The question was which pressure gave ZrHf3N2 (Amm2) a mean nearest-neighbour distance of 2.20 Å, within 0.01 Å. It was answered with calculations using PBEsol in GPAW. Calculations could be carried out only at 0, 5, 10, 15 and 20 GPa.

A first calculation was made at 0 GPa. The result was 2.22 Å. Because pressure usually brings the atoms closer together, a result that was too high indicated which side to search next. The workflow ran 5 GPa and obtained 2.20 Å. This was within the tolerance of the target, and the search ended after two runs.